At which share of Ge replaced by Sn does the band gap of ZnGeO3 (Ibam) come to 1.37 eV, within 0.04 eV? This is answered by PBEsol calculations carried out in GPAW 26.7.0. The calculations were based on structures previously relaxed with PBE. Runs are restricted to 0, 25, 50, 75 and 100 %, and no other settings can be used.

The calculation at 50 % yields 1.69 eV.

This is too high, and the direction is not yet known, so a second run is made at 0 %. It gives 2.27 eV.

A straight line through the last two runs reaches the target at about 78 %. The nearest available setting is 75 %, which gives 1.48 eV.

The direction was right, but the change was too small. At 100 %, further on, 1.37 eV is obtained.

Since the target is reached within the tolerance, the search is complete.

The runs are summarised in the following table, in order of execution.

```
share replaced (%)  band gap (eV)
50                           1.69
0                            2.27
75                           1.48
100                          1.37
```